We look for a crystal with a minimum direct gap of 2.2 eV, allowing 0.1 eV, among 11 crystals that contain zinc. One candidate at a time is calculated with PBEsol in GPAW. Previous calculations provide the volume per atom of each candidate. They are listed in the table below.

```
candidate          volume per atom (Å³)
Zn3Se2S (I-4m2)                    21.2
MgZn3S4 (Cm)                       20.1
MgZnTeSe (P3m1)                    27.2
MgZnCdO3 (Cm)                      13.1
ZnCO3 (R-3c)                        9.3
Zn3CdSe4 (Amm2)                    25.0
CaZnO2 (I4_1/amd)                  11.7
ZnS (P3m1)                         19.2
Li2ZnSiS4 (I-4)                    19.2
Zn4Te3Se (I-42m)                   26.4
Mg3ZnO4 (Pm-3m)                     9.5
```

To choose among the candidates, we use what earlier results for crystals that contain zinc show: a larger volume per atom mostly comes with a smaller minimum direct gap.

The first calculation, for Zn3CdSe4, gives a minimum direct gap of 1.0 eV. The value is too low. A smaller volume per atom should help, so ZnS (19.2 Å³) is next. Its result is 2.1 eV. That is within the tolerance of the target, and this crystal is the one we wanted.